Which of 8 crystals of space group P31m that contain nitrogen has an effective hole mass of 0.35 mₑ, within 0.02 mₑ? The effective hole mass is calculated for one candidate at a time with r2SCAN in VASP 6.6.1.

The band gap of each candidate is known from earlier calculations and is listed below.

| candidate | band gap (eV) |
|---|---|
| Al3B3SbP2N3 | 0.9 |
| AlIn2Si3C3N3 | 2.7 |
| In5BN6 | 0.4 |
| Al3GaIn2N6 | 2.0 |
| Sc3Al3Ga5BN12 | 2.7 |
| Al3GaB2N6 | 4.5 |
| Sc3Al3In5BN12 | 1.4 |
| In6P5N | 0.3 |

For crystals of space group P31m that contain nitrogen, previous results indicate that the effective hole mass is mostly larger where the band gap is larger. The choice of candidates is guided accordingly.

Calculation begins with In6P5N, which gives 0.15 mₑ. Being too low, the last result points to a larger band gap. Sc3Al3In5BN12, with 1.4 eV, is calculated next and gives 0.85 mₑ. The straight line through the two most recent results reaches the target near a band gap of 0.6 eV. In5BN6, with 0.4 eV, is the closest candidate left. Its result is 0.18 mₑ. A linear estimate places the target at a band gap of about 0.7 eV. The closest remaining choice, Al3B3SbP2N3 with 0.9 eV, returns 0.39 mₑ. The search ends without a match. Based on the results so far and the rule guiding the search, the wanted crystal should have a band gap between 0.4 eV and 0.9 eV, yet none of the untried candidates falls in that range. The closest result was that of Al3B3SbP2N3, at 0.39 mₑ.